### Selection by maximum zone-centre phonon frequency without LO shift among crystals of space group P-3m1

Target: a maximum zone-centre phonon frequency without LO shift of 570.39 cm⁻¹ within 20.00 cm⁻¹, among 11 crystals of space group P-3m1. Each candidate is calculated in turn with PBEsol in the unnamed code.

The table gives the mean atomic mass, already known, for every candidate.

```
candidate  mean atomic mass (u)
Y2InN3                       56
Al3Ni2                       40
Fe2Co3Ge                     60
CdAg2Au                     131
Y2Se3                        83
LaSi2Ge2                     68
Sn3Te2Se                    115
Zr2BC                        51
ZrVN2                        43
Ge2SnS3                      60
In3Rh2                      110
```

Earlier results for crystals of space group P-3m1 show that a higher mean atomic mass mostly goes with a lower maximum zone-centre phonon frequency without LO shift. This guides the choice among the candidates.

First candidate: Zr2BC, giving 540.27 cm⁻¹.

The result is too low, so ZrVN2 follows, with a lower mean atomic mass of 43 u. It yields 574.81 cm⁻¹.

The value falls inside the tolerance, so the search stops with this crystal.